### A search of crystals of space group P3m1 for a given density

Out of 13 crystals of space group P3m1, I looked for one with a density of 3.20 g/cm³, within 0.20 g/cm³. Each candidate was calculated in turn using PBEsol in VASP.

The following table lists the known mean atomic mass of each candidate.

| candidate | mean atomic mass (u) |
|---|---|
| CdSiCO | 42 |
| AlCuPt2 | 120 |
| B8P7N | 20 |
| In2B2PN3 | 41 |
| AuBS2 | 68 |
| LiAg2BrCl2 | 62 |
| AlGaB2P4 | 30 |
| Zn2HgTeSe2 | 103 |
| Sn2SeS | 87 |
| Si5Ge6Pb | 65 |
| InCo3Cu3Ag3Pd2 | 85 |
| La3AlO6 | 54 |
| Hg4TeS3 | 128 |

Among crystals of space group P3m1, previous results show that the density is mostly higher where the mean atomic mass is higher, so the choice was guided by the mean atomic mass. The search started with Si5Ge6Pb, giving a density of 4.79 g/cm³. As this is too high, a crystal with a lower mean atomic mass was needed, and In2B2PN3, at 41 u, gives 5.55 g/cm³. This is further from the target than before, despite the mean atomic mass of In2B2PN3, so the mean atomic mass alone cannot guide the search. I carried on nonetheless. Since the result is too high, I moved to B8P7N, whose mean atomic mass is lower at 20 u, and this gives 3.05 g/cm³. This lies close enough to the target of 3.20 g/cm³, so the search ended with this crystal after three runs.